Using rev-vdW-DF2 in CP2K 2026.2, we look for the biaxial strain in the (0001) plane that gives WMoTe4 (P-6m2) a band gap of 0.75 eV, within 0.03 eV. Calculations are available only at the following settings: 0, +1.5, +3 and +4.5 %.

We begin at +3 % and obtain 0.41 eV. Since the value is too low and a single run gives no direction, a further run follows at +4.5 %. It gives 0.23 eV.

A straight line through the last two runs reaches the target at about +0.2 %. The nearest setting available is 0 %, which gives 0.75 eV. This lies within the tolerance of the target, so the search ends after three runs.

The table below lists every run described above, in the order in which it was made.

| strain (%) | band gap (eV) |
|---|---|
| 3 | 0.41 |
| 4.5 | 0.23 |
| 0 | 0.75 |